This search covers 9 crystals of space group F-43m and targets an electronic permittivity of 2.03 within 0.03. The electronic permittivity is calculated for each candidate in turn, with PBE in VASP 6.6.1.

Earlier calculations provide the following minimum direct gaps for the candidates.

```
candidate  minimum direct gap (eV)
KAgGeF6                       2.22
CsClO4                        5.28
KClO4                         5.14
RbClO4                        5.20
KNaGeF6                       5.69
RbNaTiF6                      4.76
CsRbHfCl6                     4.22
CsRbGeF6                      5.97
CsLiCrO4                      2.87
```

We are guided by a trend from earlier results for crystals of space group F-43m: a larger minimum direct gap mostly comes with a lower electronic permittivity.

CsRbGeF6 comes first, and its electronic permittivity is 1.98. Since the value falls short, we try KNaGeF6, whose minimum direct gap is smaller at 5.69 eV. It gives 1.87. The result for KNaGeF6 breaks the rule of thumb, a reminder that the minimum direct gap is not the only factor. The search continues. Since the value falls short, we try RbClO4, whose minimum direct gap is smaller at 5.20 eV. It gives 2.05. With this result the crystal meets the target of 2.03, and we stop after three runs.